## Adjusting share of Te replaced by S to reach a chosen lattice parameter a in ZnTe (wurtzite)

For ZnTe (wurtzite), the lattice parameter a depends on the share of Te replaced by S. Runs with r2SCAN in VASP find the share of Te replaced by S that gives 3.9814 Å, within 0.0300 Å. The choice of setting is limited to 0, 16.7, 66.7, 83.3 and 100 %.

Run 1 is at 0 %. It gives 4.3128 Å.

Run 1 was at an end of the available range. The value was too high. The search continues on the one remaining side. Setting 16.7 % gives 4.2250 Å.

A linear estimate from the last two runs gives about 63 %. The run is made at 66.7 %, the nearest setting. Result: 3.9657 Å.

The result is close enough to the target. No further run is needed.